**Searching crystals of three elements for a chosen effective electron mass**

We search among 12 crystals of three elements for one with an effective electron mass of 0.37 mₑ. A difference of 0.04 mₑ is allowed. Each candidate is calculated in turn with PBE in VASP 6.6.1. The band gap of every candidate is known from earlier calculations. Here they are.

```json
[
  {"candidate": "Cs3Br2F", "structure": "P-6m2", "band gap (eV)": 4.237},
  {"candidate": "GaInN2", "structure": "Pmn2_1", "band gap (eV)": 0.312},
  {"candidate": "LiAgF2", "structure": "R-3m", "band gap (eV)": 1.861},
  {"candidate": "YbMnO2", "structure": "R-3m", "band gap (eV)": 0.455},
  {"candidate": "NbBiO4", "structure": "Pmn2_1", "band gap (eV)": 3.298},
  {"candidate": "BiSbTe3", "structure": "Pmc2_1", "band gap (eV)": 0.403},
  {"candidate": "Lu2MgO4", "structure": "I4/mmm", "band gap (eV)": 3.260},
  {"candidate": "BaCaF4", "structure": "R-3m", "band gap (eV)": 6.289},
  {"candidate": "Mg5Zn2O7", "structure": "I4/mmm", "band gap (eV)": 2.349},
  {"candidate": "Ta2PbO6", "structure": "R3", "band gap (eV)": 3.034},
  {"candidate": "Al6P5N", "structure": "C222", "band gap (eV)": 1.144},
  {"candidate": "K5LiS3", "structure": "P-62m", "band gap (eV)": 1.604}
]
```

Earlier results hold a useful hint for crystals of three elements. Those with a larger band gap tend to have a larger effective electron mass. So the band gap guides the search.

We begin with Cs3Br2F and obtain 0.42 mₑ. The value is above the target. Next comes NbBiO4, whose band gap is smaller at 3.298 eV. The result is 1.85 mₑ. The result for NbBiO4 moved away from the target, against the rule of thumb. So the band gap is not all that counts. We continue the search. Since the value was above the target, we chose a crystal with a smaller band gap. The choice was GaInN2, at 0.312 eV, which gave 0.05 mₑ. The straight line through the last two results reaches the target at a band gap of about 0.843 eV, and Al6P5N (1.144 eV) is closest among those left. It gives 0.28 mₑ. Linear estimate puts the band gap at about 1.470 eV, so K5LiS3 (1.604 eV) is next. It gives 0.35 mₑ. So this is the crystal we were looking for.